**A target mean nearest-neighbour distance for ZrTiSeS5 (single layer): search over the share of S replaced by O**

The task is set for ZrTiSeS5 (single layer). At which share of S replaced by O does its mean nearest-neighbour distance come to 2.1933 Å, within 0.0500 Å? Calculations with PBEsol in VASP 6.6.1 are used to answer this. Only the settings 0, 40, 60, 80 and 100 % are available for runs.

The search is started at 40 %. The result is 2.0617 Å.

This result is too low. To find the direction, a second run is needed. At 0 %, it gives 2.3336 Å. The target of 2.1933 Å is bracketed by 0 % and 40 %. These settings are neighbours, so nothing lies between them. Neither result is within the tolerance. 40 % gives the closest value, 2.0617 Å. The estimate from a straight line between the two is about 21 %.